At which biaxial strain in the (11-20) plane does the density of Cd3TeSeS (P3m1) reach 5.65 g/cm³, within 0.01 g/cm³? Calculations with PET-OMAD-S in UPET 0.3.1 are used to answer this question. Calculations are available only at the following settings: -3, -2, -1 and 0 %.

The first run, at 0 %, gives 5.52 g/cm³. It is well established that stretching a crystal usually lowers its density. As the current result was too low, the setting -2 % was the sensible next choice, and it returned 5.63 g/cm³. Since the value is approaching the target but has not reached it, the following run is at -3 %. It returns 5.69 g/cm³. The target of 5.65 g/cm³ lies between the results for -3 % and -2 %, two settings that sit next to each other, and both fall outside the tolerance. The better of them is -2 %, with 5.63 g/cm³. Were a setting between them available, linear interpolation indicates it would lie near -2.3 %.